rVV10 calculations in the unnamed plane-wave code, done one candidate at a time, are used to find which of 10 crystals that contain molybdenum has a bulk modulus within 0.70 GPa of 44.42 GPa.

The following table collects the mean nearest-neighbour distance of the candidates, as obtained in earlier calculations.

| candidate | mean nearest-neighbour distance (Å) |
|---|---|
| PtMoTe4 (P-6m2) | 2.7721 |
| W3MoSe8 (P-6m2) | 2.5724 |
| WMoS4 (P-3m1) | 2.4377 |
| Mo3Te5Se (R3) | 2.6254 |
| MoSnS4 (P2/m) | 2.4744 |
| WMoSe2S2 (P3m1) | 2.5054 |
| MoSnSeS3 (P3m1) | 2.5598 |
| WMoSe4 (P-3m1) | 2.5713 |
| W3MoO8 (P-6m2) | 2.0633 |
| WMoTe4 (P-3m1) | 2.7666 |

We can use a trend from earlier results for crystals that contain molybdenum: those with a larger mean nearest-neighbour distance mostly show a lower bulk modulus.

WMoS4 is the first candidate. Its result is 58.78 GPa. The value is too high. W3MoSe8, whose mean nearest-neighbour distance is larger at 2.5724 Å, comes next and gives 51.08 GPa. A linear estimate from the last two results places the target near a mean nearest-neighbour distance of 2.6889 Å. The nearest remaining candidate is Mo3Te5Se (2.6254 Å), which yields 40.12 GPa. The outcome of this search is negative. Based on the results in hand and on the rule that steered the choice of candidates, we expected the right crystal to have a mean nearest-neighbour distance somewhere between 2.5724 Å and 2.6254 Å. The remaining candidates all lie outside that range, so no further run was set up. Of the crystals computed, Mo3Te5Se gave the nearest value, 40.12 GPa.